Finding a crystal with a chosen electron affinity among single layers

We look for a crystal among 11 single layers whose electron affinity is 3.0 eV, to within 0.1 eV. Each candidate is calculated in turn with PBE+D4, using VASP. These calculations start from structures that had previously been relaxed with PBE+D3(BJ). Earlier calculations provide the band gap for every candidate, as summarised below.

| candidate | band gap (eV) |
|---|---|
| In3Se2S | 1.7 |
| Bi2Te2Se | 0.9 |
| Bi2Sb2Te3Se3 | 0.7 |
| BiSb3Te4Se2 | 0.7 |
| GaTe | 1.5 |
| BiBr3 | 3.0 |
| AlBr3 | 4.0 |
| CuTe2Cl | 0.9 |
| BiSbTe3 | 0.9 |
| Sb2Te3 | 0.7 |
| GaSe | 2.0 |

In earlier results for single layers, crystals with a larger band gap were mostly found to have a smaller electron affinity. This is taken into account when selecting the next candidate. Starting with BiSbTe3, we obtain an electron affinity of 4.2 eV. This is too high, so a crystal with a larger band gap is next: AlBr3, whose band gap is 4.0 eV. It gives 3.0 eV. It matches the target of 3.0 eV within the tolerance, and the search stops after two runs.